**Biaxial strain in the (0001) plane required for a given density in Ga2SbAs (P3m1)**

The aim is the biaxial strain in the (0001) plane giving Ga2SbAs (P3m1) a density of 5.397 g/cm³, within 0.010 g/cm³, found by PBE+D3(BJ) calculations in VASP. Results are available solely for 0, +1, +2 and +3 %.

A first calculation at +1 % yields 5.314 g/cm³. The result is too low, and because stretching a crystal usually lowers its density, the correction points toward 0 %. The run there gives 5.401 g/cm³. The result matches the target of 5.397 g/cm³ within the tolerance, so the search ends after two runs.